### Finding the strain along [0001] under uniaxial stress that gives AlGaO3 (R-3) a target band gap

The question here is at which strain along [0001] under uniaxial stress the band gap of AlGaO3 (R-3) reaches 5.311 eV, within 0.010 eV, and we answer it with HSE06@PBE calculations in GPAW. Before these calculations, all structures were relaxed with PBE. Because runs can only be done at -1.2, 0, +1.2 and +2.4 %, the question has to be settled at one of these settings.

A first run at 0 % comes out at 5.486 eV. The value is too high, and one run cannot show which direction helps, so we add a run at -1.2 %, giving 5.532 eV. That moved away from the target, so we turn around and try +2.4 %, which yields 5.308 eV. That is close enough to the target of 5.311 eV, and no further runs are needed.